### Finding the biaxial strain in the (110) plane at which Si (diamond) reaches a target in-plane stress

Target: an in-plane stress of -1.3 GPa for Si (diamond), within 0.3 GPa. Setting to vary: biaxial strain in the (110) plane. Each value is calculated with PBE in SIESTA 5.4.2. Only -1.5, -0.75, +0.75 and +1.5 % can be used as settings.

The search begins at +0.75 %, where the value is 1.5 GPa. The current result is too high. We know that more stretching needs more tensile stress. So we move to -1.5 %. The result there is -3.0 GPa. From the last two runs, a linear estimate gives about -0.65 %. The closest setting we can use is -0.75 %. This gives -1.5 GPa. That is close enough to -1.3 GPa. We stop here.